Selection of a crystal with a specified net spin moment per atom from films with (001) faces

It was to be determined which of 10 films with (001) faces has a net spin moment per atom of 2.130 μB within 0.080 μB. Candidates were calculated one after the other using SIESTA at the AM05 level. The geometries used were obtained from a preceding relaxation with PBEsol. Values of density of states near the Fermi level from earlier calculations are collected below for all candidates.

<table>
<tr><th>candidate</th><th>crystal structure</th><th>film</th><th>DOS within 0.2 eV of the Fermi level (states/eV per atom)</th></tr>
<tr><td>CoRu(001)</td><td>–</td><td>8 Å, Ru at the surface</td><td>1.7</td></tr>
<tr><td>Fe(001)</td><td>bcc</td><td>9.8 Å</td><td>1.2</td></tr>
<tr><td>VPt4Si2Ge(001)</td><td>–</td><td>7 Å, V at the surface</td><td>0.6</td></tr>
<tr><td>CoPt(001)</td><td>Pmma</td><td>18.2 Å</td><td>1.2</td></tr>
<tr><td>FeCo3(001)</td><td>C2/c</td><td>8.1 Å</td><td>1.1</td></tr>
<tr><td>TiCr2S4(001)</td><td>C2/m</td><td>5.3 Å</td><td>0.8</td></tr>
<tr><td>GaMo4S8(001)</td><td>F-43m</td><td>9.7 Å</td><td>0.5</td></tr>
<tr><td>Sr2VO4(001)</td><td>I4/mmm</td><td>6.3 Å</td><td>0.4</td></tr>
<tr><td>AlIn2Fe4(001)</td><td>–</td><td>10 Å, In at the surface</td><td>0.8</td></tr>
<tr><td>FeCo(001)</td><td>–</td><td>8 Å, Fe at the surface</td><td>1.4</td></tr>
</table>

For films with (001) faces, it was found earlier that the net spin moment per atom is mostly larger where the density of states near the Fermi level is higher. This trend is used in selecting candidates. The search was started with GaMo4S8(001). Its net spin moment per atom was found to be 0.000 μB. The value falls short of the target. Accordingly, FeCo(001), whose density of states near the Fermi level is higher at 1.4 states/eV per atom, was calculated next and yielded 2.179 μB. This crystal meets the tolerance and is recorded as the result of the search, which required two runs.